# Share of Sn replaced by Ge as a control on the volume per atom of SiSn (wurtzite)

The task is to find the share of Sn replaced by Ge at which the volume per atom of SiSn (wurtzite) reaches 27.004 Å³, within 0.300 Å³, using PBEsol calculations in VASP. Runs are possible at 0, 16.7, 50, 83.3 and 100 % only, so the answer has to be one of these settings.

The first run, at 16.7 %, gives 25.854 Å³. This is too low, and one run does not show which way to go, so a second run is made at 0 %. It gives 26.885 Å³. Here the target of 27.004 Å³ is met within the tolerance, after two runs in total.